For Hf2NiRuSi2 (R-3m), we look for the pressure that gives a volume per atom of 17.44 Å³ within 0.04 Å³, using PET-OMat-S calculations in UPET. Runs are possible only at 0, 1.5, 3 and 6 GPa, and the search therefore stays within this set.

At 6 GPa, the first calculation yields 16.71 Å³. The current value is too low. Since pressure lowers the volume per atom, the search moves to 1.5 GPa, which gives 17.22 Å³.

A linear estimate from the last two runs places the target near -0.4 GPa. We run at 0 GPa, the closest setting available, and obtain 17.42 Å³. This is close enough to the target of 17.44 Å³, and the protocol ends after three runs.

The following table records each run in the sequence in which it takes place.

\begin{tabular}{lr}
\hline
pressure (GPa) & volume per atom (Å³) \\
\hline
6 & 16.71 \\
1.5 & 17.22 \\
0 & 17.42 \\
\hline
\end{tabular}